## Minimum direct gap of W2SeS3 (P-3m1) as a function of biaxial strain in the (0001) plane

The task is to find the biaxial strain in the (0001) plane at which the minimum direct gap of W2SeS3 (P-3m1) reaches 1.51 eV, within 0.02 eV. LDA calculations in GPAW 26.7.0 provide the answer. Before these runs, PBE+D3(BJ) relaxes each crystal structure. The available runs cover -1.2, 0, +1.2 and +2.4 % and no settings in between.

Starting at 0 %, the result is 1.67 eV. That is too high, and one run does not show which way to go, so the second run uses +2.4 %. It gives 1.37 eV. The linear estimate from the last two runs puts the target near +1.3 %. We run the closest setting, +1.2 %, and get 1.51 eV. The result lies within the tolerance, which ends the search after three runs.